**Matching a target volume per atom within a set of crystals of four elements**

The question is which of 10 crystals of four elements has a volume per atom of 12.0 Å³, within 0.8 Å³. The volume per atom is calculated for one candidate at a time with PET-MAD-S 1.6 in UPET 0.3.1.

As a guide, the mean atomic mass of all candidates is listed here.

```
candidate    structure  mean atomic mass (u)
ZrTiPt2Si4          Pm                    80
TaNb4C4N          Amm2                    61
La4MgIn3Ag8      Pm-3m                   112
Nb4P4Se3S           C2                    64
KNa2AlF6         Fm-3m                    23
Ta2WCN2           P3m1                    98
GaBPN           Pmn2_1                    31
InTlAsBr          Fmmm                   119
AlGaB2N4            Cm                    22
Cs2CuBiBr6      P4/mmm                   102
```

For crystals of four elements, earlier results show that those with a higher mean atomic mass mostly have a larger volume per atom. That helps decide which candidate to try next. First up is ZrTiPt2Si4, and its volume per atom is 15.1 Å³. The value is above the target. A crystal with a lower mean atomic mass is needed, so I took Nb4P4Se3S (mean atomic mass of 64 u), and it gives 17.1 Å³. With Nb4P4Se3S the value went the wrong way, contrary to the expected trend. The mean atomic mass clearly does not determine everything. Since the result is too high, I moved to a crystal with a lower mean atomic mass, namely GaBPN (31 u), which gives 11.7 Å³. With this result the crystal counts as a match for 12.0 Å³, and no further candidates need to be checked.